### Films that contain oxygen: selection by ionisation energy

Sought: a crystal, out of 11 films that contain oxygen, whose ionisation energy is within 0.10 eV of 5.62 eV. Method: HSE03. Program: the unnamed code. One candidate per run. The crystal structures were relaxed beforehand with PBEsol. Earlier calculations give the following values of the band gap for the candidates.

```
candidate,crystal structure,film,band gap (eV)
AlBiO3(11-20),R-3,5.0 Å,3.770
SiGeO4(010),Cmmm,9.2 Å,3.589
Y2Hf2O7(010),C2/m,9.4 Å,4.756
MgZn2CuO4(110),–,"8 Å, Mg at the surface",2.776
ZrTiO4(100),Pmn2_1,5.8 Å,5.532
MgCdO2(10-10),R-3m,3.6 Å,1.446
ZrSeO(001),P2_13,5.8 Å,2.522
Zn2CuGeO4(110),–,"8 Å, Ge at the surface",2.337
Zn2CuPbO4(110),–,"8 Å, Pb at the surface",1.555
SnO2(010),Pbca,14.5 Å,2.785
ScZnGaO4(11-20),R3m,6.5 Å,4.100
```

The selection uses a trend seen in earlier results for films that contain oxygen: a larger band gap mostly comes with a higher ionisation energy.

ScZnGaO4(11-20) is taken first. Result: 7.04 eV. The value is above the target. The next candidate, MgZn2CuO4(110), has a smaller band gap (2.776 eV) and gives 5.75 eV. A straight line through the previous two results gives a band gap of about 2.643 eV for the target. Next is ZrSeO(001) (2.522 eV), the nearest remaining, with 5.68 eV. With a deviation from 5.62 eV inside the tolerance, this crystal is the one sought.